Adjustment of the share of Br replaced by S to reach a chosen maximum gap near the Fermi level for RbBr (rock salt)

This workflow searches for the share of Br replaced by S that brings the maximum gap near the Fermi level of RbBr (rock salt) to 3.520 eV (tolerance 0.020 eV). Each run is a WC calculation in SIESTA. Runs are possible at 0, 6.25, 12.5 and 25 % and at no other setting.

We start at 6.25 %, which gives 3.577 eV.

The result exceeds the target. To establish the direction, a further run is made at 0 %, returning 4.425 eV.

The change was in the wrong direction, so we turn back and run at 25 %, which yields 3.460 eV.

The target is enclosed by the results at 6.25 % and 25 %. An intermediate setting, 12.5 %, returns 3.553 eV.

Neither 12.5 % nor 25 % gives a result within the tolerance, although the target of 3.520 eV lies between their values and no setting exists between them. The best available is 12.5 % with 3.553 eV. By straight-line interpolation, the target would be reached at about 16.9 %.